Using SIESTA with PBEsol, we calculate the mean nearest-neighbour distance of 12 crystals of space group Cm that contain phosphorus one by one until one comes to 2.71 Å, within 0.02 Å.

The following table gives the known mean atomic mass for all candidates.

```
candidate	mean atomic mass (u)
AlGaAsP	50.65
Al4GaP5	33.25
In4P3Cl3	65.86
Al2In3As2P3	64.12
Al4SbAs2P	51.31
Ga4SbAs2P3	64.34
In4Sb3P	106.94
Ga4InAs2P3	63.65
Ga4SbAs2P	72.68
Ga6PN5	43.28
Ta4Nb4P3C5	78.03
Ga2B3P3N2	29.28
```

Candidates are chosen using a trend seen in earlier results for crystals of space group Cm that contain phosphorus. Those with a higher mean atomic mass mostly show a larger mean nearest-neighbour distance.

The first result, for In4P3Cl3, is 2.50 Å. Since the value is below the target, we turn to Ta4Nb4P3C5, with a higher mean atomic mass of 78.03 u. It returns 2.29 Å. Ta4Nb4P3C5 did not follow the expected trend: its result lies further from the target. Other factors besides the mean atomic mass matter, and the search continues. To raise the value, the next candidate has a higher mean atomic mass. This is In4Sb3P at 106.94 u, giving 2.70 Å. That meets the target of 2.71 Å within the tolerance. The search ends here, after three runs.